# Finding the biaxial strain in the (001) plane that gives AlP (zinc blende) a chosen in-plane stress

Which biaxial strain in the (001) plane gives AlP (zinc blende) an in-plane stress of -2.089 GPa? A result within 0.200 GPa counts as a hit. Runs are made with GFN1-xTB in tblite. The runs are limited to -2, -1, +1 and +2 %.

The first run is at -1 %. It gives -1.060 GPa.

So far the result is too high. Since more stretching needs more tensile stress, we move to -2 %. The result is -2.208 GPa.

The search ends here. At -2 % the value is -2.208 GPa, which meets the target of -2.089 GPa. It took two runs.